Which of 12 films that contain sulfur reaches an electron affinity of 3.12 eV, within 0.06 eV? Each candidate is calculated in turn with PBEsol in GPAW.

Earlier calculations supply the band gap of the candidates, which the table below collects.

```
candidate	crystal structure	film	band gap (eV)
Sn2Pb3S5(010)	C2/m	8.8 Å	0.51
InCuTeS(11-20)	R3m	4.2 Å	1.13
PbSnS2(100)	C2/m	20.6 Å	0.38
KBiS2(11-20)	R-3m	10.2 Å	1.16
Sb2AsS2(110)	C2/m	11.0 Å	0.28
Ag2GeS3(010)	Cmc2_1	3.5 Å	1.40
RbLiS(100)	P4/nmm	10.9 Å	2.27
Cu2GeSe2S(100)	Cmc2_1	5.8 Å	0.65
Ge2TeS(010)	Cm	10.0 Å	0.54
Bi4Te3S3(010)	Cm	4.2 Å	1.37
Mg3Se2S(100)	I-4m2	4.1 Å	3.15
ZnCdSeS(11-20)	P3m1	4.0 Å	2.55
```

In films that contain sulfur, as earlier results show, the electron affinity mostly falls as the band gap rises, being smaller where the band gap is larger, and the choice follows this.

The search starts with Cu2GeSe2S(100), which gives 4.45 eV. Since the result is too high, ZnCdSeS(11-20) is taken next, with its larger band gap of 2.55 eV. It gives 3.56 eV. Too high. Moving to a larger band gap, the next candidate is Mg3Se2S(100) (3.15 eV), which gives 3.01 eV. After three runs, the search closes without a match. The guiding rule and the data gathered point to a band gap between 2.55 eV and 3.15 eV, but none of the remaining candidates lies there. The nearest value obtained was that of Mg3Se2S(100), at 3.01 eV.